Finding the biaxial strain in the (010) plane that gives TiW (Cmmm) a set maximum zone-centre phonon frequency without LO shift

We want the biaxial strain in the (010) plane at which the maximum zone-centre phonon frequency without LO shift of TiW (Cmmm) reaches 213.14 cm⁻¹, within 0.90 cm⁻¹. MACE-MPA-0 calculations in MACE 0.3.16 answer this. We restrict the search to the settings we can compute, which are -0.8, 0, +0.8 and +1.6 %.

Run one uses 0 % and yields 219.96 cm⁻¹. The value is too high. One run does not show which way to go, so we try +1.6 %. It gives 207.72 cm⁻¹. We draw a straight line through the last two results. It hits the target near +0.89 %. We run at +0.8 %, the closest setting, and get 213.75 cm⁻¹. The result is within the tolerance, so no further run is needed.